The question is simple to state: what biaxial strain in the (0001) plane gives Ga3InS4 (P3m1) an effective electron mass of 0.591 mₑ, to within 0.010 mₑ? Calculations with r2SCAN+rVV10 in VASP provide the answer. For this question, I am limited to -1, 0, +1 and +2 %.

I begin at +1 %, which gives 0.203 mₑ. The value so far is too low, but I do not yet know which way to go. A second run at 0 % gives 0.557 mₑ.

The last step went the right way but not far enough, so I go further, to −1 %. It gives 0.590 mₑ. The result is close enough to the target, so I end the search after three runs.